This record addresses the following question: which of 14 crystals of space group P3m1 has a minimum direct gap of 0.446 eV, within 0.090 eV? The minimum direct gap is calculated for one candidate at a time with LDA in FLEUR. All calculations start from structures previously relaxed with PBEsol.

The mean atomic mass, known for all candidates, is given in the table below.

```
candidate  mean atomic mass (u)
AlGa7P8                      48
GaBN2                        27
Mg2AsI                       63
SrAlGeH                      47
Zn3HgS4                      66
ZnHgS2                       83
Al2BSbP2                     41
SiGe2                        58
Mg2TeS                       52
AlGa5N6                      38
AlGaInN3                     42
AlIn2P3                      58
Al3Sb2As                     67
Zn3BeS4                      42
```

The search draws on a tendency seen in earlier results for crystals of space group P3m1, where those with a higher mean atomic mass mostly have a smaller minimum direct gap. Calculated first, GaBN2 has a minimum direct gap of 3.392 eV. To bring the result down, a crystal with a higher mean atomic mass is chosen, namely Al3Sb2As at 67 u, and it yields 0.232 eV. The straight line through the two most recent results reaches the target at a mean atomic mass of about 64 u. Mg2AsI, whose mean atomic mass of 63 u is nearest, yields 1.449 eV. On a straight line through the last two points, the target corresponds to a mean atomic mass of approximately 66 u. The nearest remaining crystal, Zn3HgS4 (66 u), gives 0.715 eV. The search closes here without a result. According to the results collected and the rule used to guide the search, a crystal meeting the aim would have a mean atomic mass from 66 u to 67 u, and no untried candidate lies in this range. The closest approach, 0.232 eV, belongs to Al3Sb2As.